**The thickness of a film with (001) faces at which LiAlO2 (P4_12_12) reaches a given mean nearest-neighbour distance**

The task here is to find the thickness of a film with (001) faces at which the mean nearest-neighbour distance of LiAlO2 (P4_12_12) comes to 1.7482 Å, within 0.0020 Å. We answer it by calculation with SevenNet-l3i5 in SevenNet 0.13.0. Only a discrete set of settings can be examined here, namely 4.7, 6.3, 7.8 and 9.4 Å.

The search starts at 6.3 Å, where the calculation gives 1.7549 Å. Too high, then. To learn which way the value moves, a second run is made at 7.8 Å, yielding 1.7739 Å.

Turning round after a step in the wrong direction, we try 4.7 Å and find 1.7469 Å. With this result inside the tolerance, the search is complete. It took three runs.